The question is which of 8 crystals of space group P3m1 that contain oxygen has an effective electron mass of 1.07 mₑ, within 0.04 mₑ. The effective electron mass is calculated with PBEsol in SIESTA 5.4.2, one candidate at a time. The geometries are taken from an earlier relaxation carried out with PBE.

Values of the band gap from earlier calculations are available for all candidates and are shown below.

```json
[
  {"candidate": "SrLiLaTi3O9", "band gap (eV)": 2.11},
  {"candidate": "MgZn4GeO6", "band gap (eV)": 0.52},
  {"candidate": "MgZn4CdO6", "band gap (eV)": 0.35},
  {"candidate": "SrLiLaHf3O9", "band gap (eV)": 3.39},
  {"candidate": "SrLiLaZr3O9", "band gap (eV)": 3.22},
  {"candidate": "CaZnCd2O4", "band gap (eV)": 0.58},
  {"candidate": "LaLuO3", "band gap (eV)": 3.98},
  {"candidate": "SrLiLaSn3O9", "band gap (eV)": 0.61}
]
```

Earlier results for crystals of space group P3m1 that contain oxygen show that those with a larger band gap mostly have a larger effective electron mass, and this guides the choice of candidates.

The search opens with MgZn4GeO6, for which the result is 0.23 mₑ.

That is too low, so a crystal with a larger band gap is chosen next: SrLiLaZr3O9, whose band gap is 3.22 eV. It gives 1.06 mₑ.

The result lies within the allowed deviation from the target, and this crystal ends the search.